**Selecting from point defects in crystals that contain sulfur by change in volume per atom**

The question is which of 14 point defects in crystals that contain sulfur has a change in volume per atom of -1.474 %, within 0.100 %. The change in volume per atom is calculated for one candidate at a time with PBE+D3(BJ) in VASP. Earlier calculations provide the distance to the site's neighbours for every candidate. These values are given in the following table.

| candidate | crystal structure | defect | mean distance to neighbours (Å) |
|---|---|---|---|
| Nb2Se3S | P3m1 | N-doped, cell of 24 atoms | 2.0222 |
| ZrHfSe2S2 | P3m1 | N-doped, +1% biaxial strain in the (0001) plane, cell of 24 atoms | 2.0689 |
| Pt3Te2Se3S | P3m1 | Sb-doped, cell of 36 atoms | 2.6525 |
| NbWSe3S | P3m1 | 8.33% Bi | 2.9562 |
| Sn2TeSeS2 | P3m1 | 25% As | 2.7523 |
| NbSn2S6 | P-3m1 | 25% In | 2.5894 |
| SiSeS | P3m1 | Ga-doped, cell of 27 atoms | 2.4945 |
| GaInSeS | P-6m2 | N-doped, cell of 32 atoms | 1.9727 |
| ZrHf2Se3S3 | P3m1 | V-doped, cell of 36 atoms | 2.4910 |
| In2SeS | P3m1 | 8.33% Bi | 2.9269 |
| W3MoSe6S2 | P3m1 | Cl-doped, cell of 36 atoms | 2.5000 |
| TiMoTe2S2 | P-6m2 | 25% Nb | 2.7564 |
| SiS2 | Ibam | Se-doped, cell of 36 atoms | 2.2829 |
| NbS2 | CdI2 type | N-doped, +1% biaxial strain in the (0001) plane, cell of 27 atoms | 2.0159 |

Earlier results for point defects in crystals that contain sulfur show that those with a larger distance to the site's neighbours mostly have a larger change in volume per atom. This guides the choice of candidates.

The first calculation concerns Sb-doped Pt3Te2Se3S. Its change in volume per atom comes out at 0.687 %.

The result lies above the target. Moving to a smaller distance to the site's neighbours, the next candidate is N-doped ZrHfSe2S2 (2.0689 Å), which gives -1.507 %.

With this result inside the tolerance, the search identifies this crystal as the one sought.